Mean nearest-neighbour distance across crystals that contain magnesium: looking for a match to the target

Among 10 crystals that contain magnesium, the task is to find one with a mean nearest-neighbour distance of 2.49 Å, within 0.03 Å. Candidates were run with rSCAN in VASP, one by one. Below are the candidates with their mean atomic mass, a property known in advance.

```
candidate    structure  mean atomic mass (u)
MgBe2As2         P-3m1                 38.43
MgScAg2        Heusler                 71.25
MgB2C2           P-3m1                 13.99
MgS2          P6_3/mmc                 29.48
MgSiP2           I-42d                 28.58
MgCu2Se2         P-4m2                 61.87
MgTe2         P6_3/mmc                 93.17
MgO          rock salt                 20.15
LaMg2      cubic Laves                 62.51
MgSe2         P6_3/mmc                 60.75
```

For crystals that contain magnesium, previous calculations suggest a simple rule: where the mean atomic mass is higher, the mean nearest-neighbour distance is mostly larger. The next candidate is picked accordingly.

1. Starting with LaMg2, the calculated mean nearest-neighbour distance is 3.28 Å.
2. That is too high, so a crystal with a lower mean atomic mass comes next: MgB2C2, with a mean atomic mass of 13.99 u. It gives 1.78 Å.
3. A linear estimate from the last two results points to a mean atomic mass near 36.96 u. The closest remaining candidate is MgBe2As2, at 38.43 u, which yields 2.39 Å.
4. Below the target, so the search turns to a higher mean atomic mass. For MgSe2, with a mean atomic mass of 60.75 u, the result is 2.50 Å.

This crystal meets the target of 2.49 Å and is the one we wanted. The search took four runs.